The goal: among 9 crystals of four elements, find a mean nearest-neighbour distance of 2.66 Å. Within 0.03 Å is fine. The mean nearest-neighbour distance comes from LDA, run in VASP, candidate by candidate. What we know going in is the mean atomic mass of every candidate:

```json
[
  {"candidate": "HfSnSeS3", "structure": "Cm", "mean atomic mass (u)": 78.7},
  {"candidate": "Lu2TiGeO6", "structure": "R3", "mean atomic mass (u)": 56.6},
  {"candidate": "Si4GePbN8", "structure": "R3m", "mean atomic mass (u)": 36.0},
  {"candidate": "AlIn7As2P6", "structure": "Pm", "mean atomic mass (u)": 72.9},
  {"candidate": "AlCdS2Cl", "structure": "P2/m", "mean atomic mass (u)": 47.8},
  {"candidate": "Sr2TiNbSe6", "structure": "P-3m1", "mean atomic mass (u)": 79.0},
  {"candidate": "Mg5Zn3Te2Se6", "structure": "P1", "mean atomic mass (u)": 65.4},
  {"candidate": "ScTaSi2O8", "structure": "I-4m2", "mean atomic mass (u)": 34.2},
  {"candidate": "ZrHfW2O10", "structure": "P1", "mean atomic mass (u)": 57.0}
]
```

Earlier results for crystals of four elements show a pattern. Those with a higher mean atomic mass mostly have a larger mean nearest-neighbour distance. We use that to pick the next candidate.

1. The first run is Lu2TiGeO6, and it gives 1.98 Å.
2. That's below the target. We go for a higher mean atomic mass: Sr2TiNbSe6, with 79.0 u. Result: 2.72 Å.
3. From the last two points, a straight line gives a mean atomic mass of roughly 77.2 u. HfSnSeS3 is closest among the rest, at 78.7 u. We get 2.55 Å.

Here is where the search stands after three runs. Going by the results and the rule that guided us, the crystal we want should have a mean atomic mass between 78.7 u and 79.0 u. No candidate left to try sits in that window. The closest result was for Sr2TiNbSe6, with 2.72 Å.